The aim is the share of O replaced by Se giving BaO (rock salt) a Young's modulus of 58.88 GPa, within 2.00 GPa, found by PBE calculations in VASP. Results are available solely for 0, 25, 75 and 100 %.

The first run, at 0 %, gives 90.93 GPa. A value above the target at the outermost setting leaves settings on one side only. The next, 25 %, yields 75.63 GPa.

By a straight line through the two latest runs, the target lies at about 52 %, so 75 % is next, giving 58.33 GPa. This is within the tolerance of the target, and the search ends.